## Tuning the strain normal to the plane of AlGaSbAs (P3m1): a search over biaxial strain in the (0001) plane

At which biaxial strain in the (0001) plane does the strain normal to the plane of AlGaSbAs (P3m1) come to 0.665 %, within 0.060 %? Calculations with PBE, run in VASP, are used to find out. Calculations are available only at -1.6, -0.8, +0.8 and +1.6 %.

The first run, at +1.6 %, gives -0.614 %.
At this stage the result is too low. It is known that a crystal that is stretched in a plane usually gets thinner across it, so the search moved to -0.8 %, which gave 0.322 %.
A linear estimate from the last two runs puts the target at roughly -1.68 %. The closest setting available is -1.6 %, and it gives 0.657 %.
The result is within the tolerance, and no further runs are needed.